# Finding the strain along [1-100] under uniaxial stress that gives Si4SnC5 (P3m1) its desired band gap

Calculations with HSE06@PBE, performed in GPAW 26.7.0, are used to locate the strain along [1-100] under uniaxial stress at which Si4SnC5 (P3m1) has a band gap of 1.712 eV, within 0.004 eV. Relaxation of the crystal structures preceded these calculations and was carried out with PBEsol. Within this study, a crystal can be computed at 0, +1, +2 and +3 % only.

An initial run is made at +1 %, and it gives 1.774 eV. Too high, then, though one run cannot tell which way to adjust. A second run at +3 % produces 1.711 eV.

That is close enough to the target of 1.712 eV, so the search stops after two runs. An interpolation between the calculated points places the exact value of 1.712 eV near +2.97 %.